Goal: find the strain along [100] under uniaxial stress that brings the volume per atom of La2YO2 (I4/mmm) to 29.808 Å³, give or take 0.030 Å³. Method: r2SCAN, code: the unnamed code. Calculations can be done at 0, +1.2, +2.4 and +3.6 %, and at no other setting.

Our first setting is +1.2 %. It gives 29.644 Å³. Our last value was too low, and since stretching a crystal usually gives it more volume, we know where to look next. The run at +3.6 % gives 29.996 Å³.

Fitting a straight line to the last two runs gives an estimate of about +2.3 %. We take +2.4 %, as close as we can get, and obtain 29.821 Å³. The result lies within the tolerance, and we stop the search at this point.